## Finding a target ionisation energy among films with (11-20) faces

Among 10 films with (11-20) faces, the question is which has an ionisation energy of 6.1 eV, within 0.1 eV. To answer it, candidates are calculated in turn with PBE in VASP. Previous calculations provide the band gap of each candidate. They are listed in the table below.

```
candidate           crystal structure              film  band gap (eV)
Ge2SnTe2Se(11-20)                P3m1             4.2 Å           0.83
SrPbF4(11-20)                    R-3m             4.2 Å           5.18
Si3Sn(11-20)                     P3m1  12.2 Å, H-capped           0.85
AlGa3Sb2As2(11-20)               P3m1             6.3 Å           0.49
CdMoSnO6(11-20)                  P312             5.3 Å           2.44
TaGaC2(11-20)                     R3m             6.9 Å           0.62
ZnCd2S3(11-20)                   P3m1             8.1 Å           1.85
ZnBeO2(11-20)                    P3m1             5.9 Å           2.54
GaIn2Sb2As(11-20)                P3m1             6.7 Å           0.36
AlIn4P5(11-20)                    R3m             8.3 Å           1.41
```

For films with (11-20) faces, previous results suggest a simple guide: where the band gap is larger, the ionisation energy is mostly higher as well. The candidates are picked with this in mind.

The first candidate is SrPbF4(11-20), with an ionisation energy of 6.7 eV. The value is too high. A smaller band gap should help, so ZnBeO2(11-20) (2.54 eV) is next. Its result is 6.1 eV. This crystal meets the target of 6.1 eV, and the search stops after two runs.